Which of 16 crystals that contain molybdenum has a formation energy of −0.1566 eV/atom, within 0.0200 eV/atom? The formation energy is calculated with SevenNet-0 in SevenNet 0.13.0, one candidate at a time.

For each candidate, the mean nearest-neighbour distance from previous calculations is given in the table below.

```
candidate            mean nearest-neighbour distance (Å)
CrMoN2 (R-3m)                                       2.08
TaW2Mo (P2/m)                                       2.74
ZrTi2MoSi8 (C222)                                   2.56
ZrTiMoN3 (I4mm)                                     2.13
TaCo5IrMo (Amm2)                                    2.49
AlRu2Mo (P4/mmm)                                    2.65
TiMo (Cmmm)                                         2.68
ThMoB4 (Cmmm)                                       2.06
WMo2Si6 (C222)                                      2.55
Ti3Mo2 (R-3m)                                       2.71
Nb2Mn3Mo (R-3m)                                     2.62
VMo2N3 (P6_3/mmc)                                   2.14
NiMo (WC type)                                      2.65
Cr2Mo4CN5 (P3m1)                                    2.13
HfNbRu2Mo4 (P4/mmm)                                 2.75
TaMoCN (R3m)                                        2.17
```

Among crystals that contain molybdenum, those with a larger mean nearest-neighbour distance have mostly had a higher formation energy in earlier results, and the search uses this as a guide.

1. The calculation for CrMoN2, chosen first, gives a formation energy of −0.4420 eV/atom.
2. Too low. Moving to a larger mean nearest-neighbour distance, the next candidate is TaCo5IrMo (2.49 Å), with a result of −0.2180 eV/atom.
3. The linear estimate from the last two results is a mean nearest-neighbour distance of about 2.60 Å. Nb2Mn3Mo, with 2.62 Å, is the nearest remaining candidate. Its result is −0.1459 eV/atom.

This lies inside the tolerance, which identifies this crystal as the one sought.